The question is at which pressure the lattice parameter a of BaHfAl2O6 (P4/mmm) reaches 3.7150 Å, within 0.0020 Å. Calculations with revTPSS in VASP provide the answer. Calculations are available only at 0, 2.5, 5 and 7.5 GPa, so the search is confined to these settings.

The value obtained at 7.5 GPa, the starting point, is 3.7018 Å. Because pressure usually shortens the lattice parameters, a result that is too low points to the side of the range where 5 GPa lies, and the run at that setting gave 3.7148 Å. This lies within the tolerance, and the search ended there.